Which biaxial strain in the (100) plane brings the volume per atom of Li2AsPS6 (Cm) to 22.2 Å³, give or take 0.1 Å³? The calculations below, done with r2SCAN in VASP, settle it. Settings other than 0, +1, +2 and +3 % could not be run, so only those values are covered.

A first run at 0 % yields 21.5 Å³. The value so far is too low. Since stretching a crystal usually gives it more volume, the next setting to try is +1 %, which gave 21.9 Å³.

The last two results, joined by a straight line, hit the target at roughly +1.8 %. So next is +2 %, giving 22.2 Å³. With that, the target is met within tolerance and no further runs are needed.